On the strain along [111] under uniaxial stress required for a specified mean nearest-neighbour distance in MgO (rock salt)

The aim is to determine the strain along [111] under uniaxial stress at which the mean nearest-neighbour distance of MgO (rock salt) reaches 2.1077 Å to within 0.0008 Å. The question is addressed through calculations with r2SCAN in VASP. Runs were possible at 0, +0.75, +1.5 and +2.25 % only, and the discussion below is confined to these settings.

The first calculation, at 0 %, gives 2.0974 Å. At +0.75 %, the calculation gives 2.1012 Å. This setting was selected because the preceding value was too low and because stretching a crystal usually moves its atoms apart. A straight line through the last two results reaches the target at about +2.03 %. The nearest available setting is +2.25 %, which gives 2.1093 Å. Since the results at +0.75 % and +2.25 % bracket the target, an intermediate setting, +1.5 %, is chosen next. The result is 2.1052 Å. The search ends without a setting that meets the tolerance. The settings +1.5 % and +2.25 % are adjacent, and their results enclose the target of 2.1077 Å, but both lie outside the permitted deviation. The closest result is that of +2.25 %, namely 2.1093 Å. Interpolating linearly between the two gives an estimate of about +1.96 %.

The entries below correspond to the runs just described and are given in the order of execution.

| strain (%) | mean nearest-neighbour distance (Å) |
|---|---|
| 0 | 2.0974 |
| 0.75 | 2.1012 |
| 2.25 | 2.1093 |
| 1.5 | 2.1052 |